Selecting among crystals that contain sulfur by effective electron mass

Among 12 crystals that contain sulfur, we look for one with an effective electron mass of 0.50 mₑ, to within 0.02 mₑ. Candidates are calculated one after another with vdW-DF-cx in SIESTA. The crystal structures had been relaxed with PBEsol before these calculations. Before the search, the band gap of each candidate is known from previous calculations, as listed below.

| candidate | structure | band gap (eV) |
|---|---|---|
| Zn3Cd5Se7S | R3m | 0.76 |
| Mg5TeS4 | I-4m2 | 1.79 |
| MgZn2CdS4 | R3m | 1.84 |
| Al2S3 | Cc | 2.80 |
| RbMnCuS2 | I-4m2 | 1.31 |
| Al3GaS6 | R-3 | 1.26 |
| Zn8Se3S5 | P3m1 | 1.80 |
| Cd5TeS4 | I-4m2 | 0.61 |
| Cd8Se3S5 | P3m1 | 0.83 |
| CdPbSeS | R3m | 0.59 |
| Zn5TeS4 | I-4m2 | 1.27 |
| Mg8Se3S5 | P3m1 | 2.85 |

The choice of candidate rests on a trend from earlier results for crystals that contain sulfur. Those with a larger band gap mostly show a larger effective electron mass.

The calculation for Zn5TeS4, the first candidate, gives 0.15 mₑ. Below the target: the next choice is Al2S3, with a larger band gap of 2.80 eV, giving 0.50 mₑ. This is the crystal sought. It was found after two runs.